**Matching a required shear modulus within a set of crystals of the NiAs type**

Candidates: 13 crystals of the NiAs type. Wanted: a shear modulus of 141 GPa, allowing 3 GPa. Each is calculated in turn with PBEsol in VASP.

Previously calculated volume per atom per candidate:

```
candidate  volume per atom (Å³)
CdS                        20.1
FeSi                       10.9
CdTe                       27.4
ZrSe                       19.3
InI                        39.5
InSn                       28.3
ZnSe                       18.5
CoAg                       13.8
ZnTe                       22.9
HgTe                       27.6
NiSb                       16.8
BeSe                       14.5
MgTe                       25.8
```

Earlier results for crystals of the NiAs type show that those with a larger volume per atom mostly have a lower shear modulus. Used this to choose the next candidate. Began with InI and got 5 GPa. The value is too low, so the next pick has a smaller volume per atom. CoAg, with 13.8 Å³, gives 56 GPa. That is below the target. Moved to a smaller volume per atom with FeSi, at 10.9 Å³. Result: 140 GPa. This crystal meets the target of 141 GPa. Search ended after three runs.